Here we search for the biaxial strain in the (10-10) plane that gives SiC (wurtzite) a volume per atom of 11.02 Å³, to within 0.04 Å³. The calculations are done with PBE, using VASP. Only the following settings are open to us for calculations: 0, +1.5, +3 and +4.5 %. Any answer must come from one of these.

The first run, at 0 %, gives 10.49 Å³.

Let us use what we know from physics. The current value is too low, and stretching a crystal usually gives it more volume. That points us toward +1.5 %, and the calculation gives 10.76 Å³.

A straight line through the last two runs reaches the target at about +2.9 %. The nearest setting available is +3 %, and it gives 11.04 Å³.

Because this is within the tolerance, the search is finished after three runs.